The aim is to find the share of Zr replaced by Ti at which Zr2HfCN2 (I4mm) has a volume per atom of 12.282 Å³ (tolerance 0.080 Å³). Calculations were run with PET-OMat-S in UPET. The available settings are limited to 0, 25, 50, 75 and 100 %.

The first run, at 25 %, gives 11.928 Å³.

Being too low, the first result leaves the direction open. A second run at 0 % returns 12.293 Å³. The value is accepted, being within the tolerance, and the search ends.